The aim is a crystal among 12 crystals of space group P3m1 whose band gap is 3.069 eV, within 0.100 eV. The band gap is obtained with GLLB-SC in GPAW for one candidate after another. Geometries were taken from a prior relaxation with PBEsol.

Below, each candidate is listed with its known mean atomic mass.

| candidate | mean atomic mass (u) |
|---|---|
| Cd6SeS5 | 76.14 |
| Mg3Te2S | 60.03 |
| Zn3BeS4 | 41.67 |
| Mg2Zn4Te3S3 | 65.76 |
| MgHgS2 | 72.25 |
| CaZn2O3 | 36.47 |
| ZnCdTeSe | 96.09 |
| ZnCd3S4 | 66.36 |
| Zn4TeSe3 | 78.25 |
| ZnCd3Te4 | 114.13 |
| Ca2Zn2SeS3 | 48.26 |
| B3SbAsP | 43.35 |

For crystals of space group P3m1, earlier results link the mean atomic mass to the band gap: where the mean atomic mass is higher, the band gap is mostly smaller. The choice of candidates follows this.

The first candidate is Mg2Zn4Te3S3, with a band gap of 1.448 eV.

With the value too low, the next candidate is CaZn2O3, with a lower mean atomic mass (36.47 u). It yields 3.124 eV.

This is the crystal that was looked for, and the search ends.